At what pressure does the mean nearest-neighbour distance of SiC (R3m) come to 1.8763 Å, give or take 0.0008 Å? This search answers the question with Vashishta calculations run in LAMMPS. Runs are available at 0, 1.5, 3 and 6 GPa and at no other settings.

We begin at 0 GPa and obtain 1.8846 Å.
The value obtained so far is too high. Since pressure usually brings the atoms closer together, the next run uses 3 GPa, which gives 1.8765 Å.
With this result inside the tolerance, we stop after two runs.